### Determination of the biaxial strain in the (001) plane at which NbCr2 (cubic Laves) attains a target volume per atom

The biaxial strain in the (001) plane at which the volume per atom of NbCr2 (cubic Laves) reaches 13.61 Å³, within 0.01 Å³, was sought by calculations at the PET-OMAD-S level with UPET 0.3.1. For this search, computations are limited to the settings -1.2, 0, +1.2 and +2.4 %.

The search was started at 0 %. The result was 13.53 Å³. So far the result is too low. It is known that stretching a crystal usually gives it more volume. Accordingly, +2.4 % is chosen as the next setting, and 13.71 Å³ is obtained. A linear estimate from the two most recent runs gives about +1.1 %. Since +1.2 % is the nearest available setting, it was used. The result was 13.61 Å³. The tolerance is met, and the search is concluded with three runs in total.